At which strain along [010] under uniaxial stress does the volume per atom of GaInO3 (Cm) reach 12.68 Å³, within 0.01 Å³? Calculations with PBE in the unnamed plane-wave code should answer this. Calculations can be done at -3.6, -2.4, -1.2 and 0 % and at no other setting.

We start at -3.6 % and get 12.44 Å³.

So far the result is too low. We know that stretching a crystal usually gives it more volume. That points to -2.4 %, which gives 12.52 Å³.

Drawing a straight line through the last two results gives roughly 0.0 %. The nearest setting we can use is 0 %, and it gives 12.68 Å³.

Close enough to the target of 12.68 Å³. The search ends after three runs.

For reference, the full set of runs in the order they were done:

```
strain (%)  volume per atom (Å³)
-3.6                       12.44
-2.4                       12.52
0                          12.68
```